### Finding the strain along [11-20] under uniaxial stress that gives SrBi2O6 (P-31m) the wanted onset of strong absorption

The question for SrBi2O6 (P-31m) is which strain along [11-20] under uniaxial stress puts its onset of strong absorption at 3.41 eV, allowing 0.01 eV either way. We find out with r2SCAN (shifted to the HSE06 gap) calculations in VASP. The settings available for the runs were 0, +1, +2 and +3 %, and no others.

We start at +1 %, which gives 3.44 eV.

That is too high, and one run does not tell us which way to go, so a second run follows at 0 %. It gives 3.49 eV.

The straight line through the last two points meets the target at roughly +1.6 %. At +2 %, the closest available setting, the result is 3.41 eV.

That is close enough to the target of 3.41 eV, and the search stops after three runs.